### Electron affinity among films that contain oxygen

Task: among 11 films that contain oxygen, find one with an electron affinity of 4.876 eV, within 0.100 eV. Each candidate is calculated in turn with PBE in SIESTA. All structures had been relaxed with PBEsol first. That is a different method from the one used here.

The band gap of every candidate is known from earlier calculations. Here they are.

| candidate | crystal structure | film | band gap (eV) |
|---|---|---|---|
| La3YO6(11-20) | P3m1 | 7.7 Å | 3.33 |
| NaVO3(001) | C2/c | 8.3 Å | 2.76 |
| MgTiO3(0001) | – | 9 Å, Mg at the surface | 3.68 |
| SrMoSnO6(11-20) | P312 | 10.7 Å | 1.50 |
| GaPO4(100) | I-4 | 9.9 Å | 3.30 |
| GaInO3(10-10) | P6_3/mmc | 8.6 Å | 1.21 |
| Zn3W3Se4O8(001) | – | 7 Å, Se at the surface | 0.32 |
| SiGeO4(100) | Pmn2_1 | 7.0 Å | 0.91 |
| Ga2SiGeO7(010) | Cm | 8.2 Å | 2.83 |
| Bi2SeO2(101) | I4/mmm | 3.7 Å | 1.66 |
| ZnWO4(001) | – | 7 Å, O at the surface | 2.21 |

Among films that contain oxygen, earlier results link band gap and electron affinity. A larger band gap mostly means a smaller electron affinity. We pick candidates on that basis.

We begin with SiGeO4(100) and get 5.901 eV. That is too high. So a crystal with a larger band gap is next: Bi2SeO2(101), with 1.66 eV. It gives 3.307 eV. Linear estimate for the band gap: about 1.21 eV. Nearest remaining candidate: GaInO3(10-10), with 1.21 eV. Result: 4.829 eV. This is the crystal we were looking for.